Controlling the volume per atom of Ge (Ia-3) by pressure

The question is at which pressure the volume per atom of Ge (Ia-3) reaches 20.5 Å³, within 0.1 Å³. Calculations with PBEsol in VASP answer it. Calculations are available only at 0, 1, 2, 3 and 4 GPa, so the answer must be chosen from these settings.

Starting at 2 GPa gives 20.2 Å³. Because pressure lowers the volume per atom, a value that is too low calls for a move to 0 GPa. That setting gives 20.8 Å³. A straight line through the last two runs reaches the target near 1.0 GPa. The nearest available setting, 1 GPa, gives 20.5 Å³. This agrees with the target of 20.5 Å³ within the tolerance, so the search ends after three runs.